For AlGaO3 (R-3), the aim is to find the pressure at which the minimum direct gap becomes 4.362 eV, within 0.010 eV. This was done with PBEsol, using Quantum ESPRESSO 7.5. I should say that runs are possible at 0, 1.5, 3 and 4.5 GPa and at nothing in between.

I started at 0 GPa, which gave 4.199 eV. Next comes 1.5 GPa, with a result of 4.267 eV. The reason for this choice is that the first run, at an end of the available settings, gave a value that was too low, which leaves only one side open. The linear estimate from the two latest runs is about 3.6 GPa. At 3 GPa, the nearest setting available, the result was 4.334 eV. The direction was right, but the step was too small. The next run, at 4.5 GPa, gave 4.399 eV. The two neighbouring settings 3 GPa and 4.5 GPa give results on either side of 4.362 eV, and neither is within the tolerance. The better of them is 3 GPa, with 4.334 eV. A straight line between the two results meets the target at about 3.6 GPa, which falls between the available settings.

The runs described so far are listed below in the order they were made.

| pressure (GPa) | minimum direct gap (eV) |
|---|---|
| 0 | 4.199 |
| 1.5 | 4.267 |
| 3 | 4.334 |
| 4.5 | 4.399 |